YScGaN3 (Imm2): pressure required for a target density

The aim is the pressure that brings the density of YScGaN3 (Imm2) to 5.74 g/cm³, within 0.01 g/cm³. Calculations with r2SCAN in VASP answer this. The accessible settings are limited to 0, 2.5, 5, 7.5 and 10 GPa.

The first run, at 0 GPa, gives 5.67 g/cm³. 5 GPa is chosen next because the value is too low and pressure raises the density. It gives 5.81 g/cm³. A straight line through the last two runs reaches the target at about 2.5 GPa. The nearest available setting, 2.5 GPa, gives 5.74 g/cm³. The result matches the target of 5.74 g/cm³ within tolerance, and no further runs are needed.

All runs described above are listed below in the order in which they were performed.

```
pressure (GPa)  density (g/cm³)
0                          5.67
5                          5.81
2.5                        5.74
```